## Finding the strain along [1-100] under uniaxial stress that gives Bi2Te2Se (R-3m) the wanted uniaxial stress

Using r2SCAN+D3(BJ) in the unnamed plane-wave code, we look for the strain along [1-100] under uniaxial stress at which the uniaxial stress of Bi2Te2Se (R-3m) equals 0.83 GPa to within 0.09 GPa. Keep in mind that calculations are available only at -1.5, -0.75, +0.75 and +1.5 %, so the answer has to be one of these settings.

We start at -0.75 % and obtain -0.43 GPa. So far the result is too low. Recall that more stretching needs more tensile stress. Following that, we try +1.5 % next and obtain 0.87 GPa. The target is met within the tolerance, and the search is complete.